Among 13 crystals of space group Pnma, we seek a crystal whose band gap equals 2.87 eV to within 0.30 eV. Candidates are calculated one after the other with GLLB-SC, using GPAW. Before these calculations, the structures were relaxed with r2SCAN.

The mean atomic mass of each candidate is already known and is listed in the following table.

```
candidate  mean atomic mass (u)
ZnSnO3                    46.42
K2ZrO3                    36.24
TaTlS3                    96.30
KClO3                     24.51
BaH2                      46.45
BaCl2                     69.41
MgSnO3                    38.20
BiSeI                    138.28
CsI3                     128.40
SrH2                      29.88
In2Se3                    93.31
LiTaO3                    47.18
PbCl2                     92.70
```

The selection relies on a trend found earlier for crystals of space group Pnma: a higher mean atomic mass mostly accompanies a smaller band gap.

The search begins with MgSnO3. Its band gap is 4.68 eV. The value lies above the target. Choosing a higher mean atomic mass, the next candidate is BaCl2 at 69.41 u, giving 8.79 eV. The result for BaCl2 moved away from the target, contrary to the rule of thumb, so the mean atomic mass alone does not determine the outcome. The search continues. Since the value is too high, the search moves to a higher mean atomic mass and takes BiSeI (138.28 u), which yields 2.83 eV. With this result the search among the crystals is complete, after three runs.